Selecting from films with (001) faces by electron affinity

Which of 13 films with (001) faces has an electron affinity of 0.812 eV, within 0.200 eV? We calculated the electron affinity with PBE+D3 in CP2K 2026.2, one candidate at a time. Earlier calculations provide the band gap for all candidates. The table lists them.

| candidate | crystal structure | film | band gap (eV) |
|---|---|---|---|
| GeO2(001) | P4_12_12 | 7.2 Å | 2.1 |
| AlNO4(001) | P2_1 | 7.9 Å | 1.6 |
| SrCO3(001) | Pnma | 12.7 Å | 3.8 |
| MgZnO2(001) | – | 8 Å, Zn at the surface | 1.3 |
| Rb2KI3(001) | – | 10 Å, Rb at the surface | 4.0 |
| MgO(001) | – | 8 Å, Mg at the surface | 3.9 |
| KF(001) | rock salt | 8.1 Å | 5.2 |
| TeO2(001) | P4_32_12 | 7.4 Å | 2.9 |
| SnO2(001) | rutile | 9.6 Å | 0.4 |
| KI(001) | – | 10 Å, K at the surface | 4.1 |
| Cs2KI3(001) | – | 10 Å, Cs at the surface | 3.5 |
| MgCdO2(001) | – | 8 Å, Cd at the surface | 0.3 |
| CaSe(001) | rock salt | 14.7 Å | 2.3 |

For films with (001) faces, earlier results show that the electron affinity is mostly smaller where the band gap is larger. The search made use of this.

The first calculation, for MgO(001), gives 1.457 eV.

The result exceeds the target. KI(001), with its larger band gap of 4.1 eV, gives 1.721 eV.

The result for KI(001) moved away from the target, against the rule of thumb. The band gap is not all that counts. To lower the result, we chose KF(001), whose band gap is larger (5.2 eV). This gives 0.677 eV.

It is therefore the crystal we were looking for. The search took three runs.